**Screening crystals that contain ruthenium for a target density**

Among 14 crystals that contain ruthenium, we look for a density of 14.30 g/cm³, allowing 0.30 g/cm³. Candidates are calculated one after another with SevenNet-0 in SevenNet 0.13.0.

The mean atomic mass is already known for each candidate and is listed below.

```
candidate   structure  mean atomic mass (u)
LuRu2Si2       I4/mmm                 86.66
Ba3RuSn2O9      P-3m1                 59.63
TaRu             R-3m                141.01
CoRu8          I4/mmm                 96.39
AlRhRu           Pmmm                 76.99
TaNbCo3Ru3      P-4m2                 94.23
TaAl2Ru         I-4m2                 84.00
RuBiO3            R3m                 71.61
TaCoRhRu         Pmmm                110.97
Hf2Ru2AsP         P-6                110.84
Ru4Si3Ge           R3                 70.15
BaRu2As2       I4/mmm                 97.86
Ti2AlRuO6          R3                 31.98
Ru2AsP         Pmn2_1                 77.01
```

We are guided by a trend from earlier results for crystals that contain ruthenium: a higher mean atomic mass mostly comes with a higher density.

We start with TaNbCo3Ru3, which gives 11.50 g/cm³. Since the value falls short, we try TaCoRhRu, whose mean atomic mass is higher at 110.97 u. It gives 13.14 g/cm³. The value is too low, and TaRu, having a higher mean atomic mass of 141.01 u, is therefore examined. It gives 14.15 g/cm³. This crystal is the one we were looking for, and the search ends here after three runs.